## Tuning the volume per atom of BaSi (Cmcm) by pressure

The volume per atom of BaSi (Cmcm) should come to 31.20 Å³, within 0.08 Å³. I search over the pressure, with r2SCAN in GPAW. I have no settings other than 0, 0.5, 1 and 1.5 GPa to work with.

The first run, at 0 GPa, gives 31.89 Å³. The value so far is too high. Since pressure lowers the volume per atom, I moved to 0.5 GPa, which gave 31.45 Å³. From a straight line through the last two runs: about 0.78 GPa. Next run at 1 GPa, the closest I can use. Result: 31.05 Å³. I found no setting within the tolerance. Between the neighbours 0.5 GPa and 1 GPa the result passes 31.20 Å³, at about 0.81 GPa if I draw a straight line. The nearer of the two is 1 GPa, with 31.05 Å³.

For reference, I list the runs above in chronological order.

```
pressure (GPa)  volume per atom (Å³)
0                              31.89
0.5                            31.45
1                              31.05
```